**Crystals of space group I4/m screened by Debye temperature**

The aim is to find, among 10 crystals of space group I4/m, one with a Debye temperature of 216.74 K, within 20.00 K. Candidates are calculated one after another with SevenNet-l3i5 in SevenNet.

The mean atomic mass is already known for every candidate:

```
candidate,mean atomic mass (u)
Ti5Se4,61.7
Zr4CrN5,48.7
Mg5TeS4,37.7
Sr4CaO5,47.1
Hf4CrN5,83.6
Mg4VO5,22.8
Mg4ZnO5,24.3
CdSn4Se5,98.2
Ti4CrN5,31.3
CoNi4,58.7
```

In crystals of space group I4/m, as earlier results show, the Debye temperature mostly falls as the mean atomic mass rises: a higher mean atomic mass goes with a lower Debye temperature. This guides the search.

The first candidate is Mg5TeS4. Its Debye temperature comes out as 419.69 K.

Too high. The search moves to a higher mean atomic mass and takes Ti5Se4 (61.7 u). Its result is 313.04 K.

The last two results, on a straight line, point to a mean atomic mass of about 83.4 u. Among those left, Hf4CrN5 is closest with 83.6 u. Its result is 372.58 K.

The result for Hf4CrN5 moved away from the target, against the rule of thumb. So the mean atomic mass is not all that counts. The search goes on. Since the value is too high, CdSn4Se5 is chosen next for its higher mean atomic mass, 98.2 u. It gives 205.40 K.

That settles it: this is the crystal that was looked for.